# Locating the biaxial strain in the (100) plane at which GeO2 (rutile) attains a required minimum direct gap

The aim here is to find the biaxial strain in the (100) plane for which GeO2 (rutile) has a minimum direct gap of 3.294 eV, to within 0.020 eV. Calculations were carried out with VASP at the HSE06 level. The crystal structures had previously been relaxed with PBEsol. Runs are available at -0.75, 0, +0.75 and +1.5 % and at no other settings.

The first run, at 0 %, gives 3.425 eV. As the result lies above the target and one point alone does not show which way to proceed, we tried +1.5 % next, obtaining 3.188 eV. From the last two runs, a linear estimate puts the target at approximately +0.83 %. At +0.75 %, the closest available setting, the value is 3.303 eV. As this falls within the tolerance, the search stops, having taken three runs in total.